**A chosen band gap for SiGe (zinc blende), reached by varying the shear strain between [110] and [001]**

The target for SiGe (zinc blende) is a band gap of 0.80 eV, within 0.01 eV. The setting to find is the shear strain between [110] and [001], and G0W0@PBE calculations in VASP are used for it. The structures come from an earlier relaxation with PBEsol. The choice is limited to 0, +1.12, +2.25 and +3.38 %. Settings in between can't be run.

A first run at 0 % comes out at 1.02 eV.

Too high on the first run, at the edge of the range. Only one direction is left to search. With +2.25 %, the result is 0.88 eV.

A linear estimate from the last two points puts the target near +3.5 %. We run the closest available setting, +3.38 %, and get 0.80 eV.

With 0.80 eV at +3.38 %, the target is met after three runs.